**Choosing the strain along [100] under uniaxial stress at which HfSiC2 (P-4m2) attains a required mean nearest-neighbour distance**

We want the strain along [100] under uniaxial stress at which HfSiC2 (P-4m2) has a mean nearest-neighbour distance of 1.9894 Å, within 0.0009 Å. To find it, runs are made with PBE in GPAW 26.7.0. A run may be requested at -3, -2, -1 and 0 %, but not at any other setting.

We begin at −1 %, which gives 2.0022 Å. The value so far is too high. Since stretching a crystal usually moves its atoms apart, the next setting to try is −2 %, which gives 1.9959 Å. The last two points, joined by a straight line, reach the target at about −3.0 %. The closest available setting, −3 %, gives 1.9897 Å. This is within the tolerance of the target, and the search is complete.

All of the runs set out above are collected in the following table, in the order in which they were made.

```
strain (%),mean nearest-neighbour distance (Å)
-1,2.0022
-2,1.9959
-3,1.9897
```